### Matching a wanted ionisation energy among films with (10-10) faces

Among 10 films with (10-10) faces, one is sought whose ionisation energy is 6.94 eV, within 0.09 eV. Each candidate is calculated in turn, using PBE+D3(BJ) in CP2K. Below, the band gap of each candidate is given. All values stem from earlier calculations.

\begin{tabular}{lrrr}
\hline
candidate & crystal structure & film & band gap (eV) \\
\hline
Al4As3N(10-10) & – & 14 Å, N at the surface & 0.969 \\
SiC(10-10) & wurtzite & 21.4 Å, H-capped & 2.466 \\
ZnO(10-10) & wurtzite & 8.4 Å & 1.067 \\
CdS(10-10) & wurtzite & 3.6 Å & 2.050 \\
CdSe(10-10) & wurtzite & 14.9 Å & 1.073 \\
AlAs(10-10) & – & 14 Å, As at the surface & 1.514 \\
LiCl(10-10) & wurtzite & 10.2 Å & 5.846 \\
Al2GaB3P3N3(10-10) & P31m & 14.3 Å & 1.418 \\
AlGa2In3As3P3(10-10) & P31m & 18.5 Å & 0.727 \\
Al4SbAs3(10-10) & – & 14 Å, Sb at the surface & 0.693 \\
\hline
\end{tabular}

Among films with (10-10) faces, the band gap and the ionisation energy mostly rise together. So a larger band gap points to a higher ionisation energy. This guides the next choice.

First, Al4SbAs3(10-10) is calculated. The result is 4.43 eV. The value is too low. So the search moves to a larger band gap. The next candidate is LiCl(10-10) (5.846 eV), which gives 7.66 eV. This lies above the target. A crystal with a smaller band gap is tried next: SiC(10-10), at 2.466 eV. The result is 4.78 eV. The search ended without a match. From the results so far and the search rule, the wanted crystal should have a band gap between 2.466 eV and 5.846 eV. None of the untried candidates lies in that range. The closest result was that of LiCl(10-10), with 7.66 eV.